For Pb (fcc), the share of Pb replaced by Al is varied until the mean nearest-neighbour distance equals 3.50 Å within 0.03 Å. Each run is an r2SCAN+rVV10 calculation in VASP 6.6.1. Only the settings 0, 25, 50, 75 and 100 % can be run.

The search starts at 100 %, which gives 2.82 Å. First run at an extreme setting: value too low. Remaining settings are all on one side. Next run: 50 %, result 3.21 Å. The result moved toward the target but did not reach it, so the search continues to 25 %, which gives 3.42 Å. Correct direction, insufficient step. Next: 0 %. Result: 3.51 Å. This is within tolerance of the target, and the search ends.